# Mg2ZnO3 (P-3m1): determination of the biaxial strain in the (0001) plane required for a specified band gap

We require the biaxial strain in the (0001) plane that brings the band gap of Mg2ZnO3 (P-3m1) to 3.584 eV (tolerance 0.020 eV). Runs were made with VASP 6.6.1 at the PBEsol+U level. All structures were first relaxed at the r2SCAN level. Runs are limited to -2.4, -1.2, 0, +1.2 and +2.4 %, and no intermediate settings are available.

Starting at -1.2 %, the value obtained is 3.535 eV.

The value is below the target. With only one point the direction is unknown, so we tried -2.4 %, which gives 3.612 eV.

The target of 3.584 eV falls between the results for the neighbouring settings -2.4 % and -1.2 %. Neither is within tolerance, so the search closes with no setting found. The best available is -2.4 % at 3.612 eV, and a straight-line estimate puts the target near -2.0 %.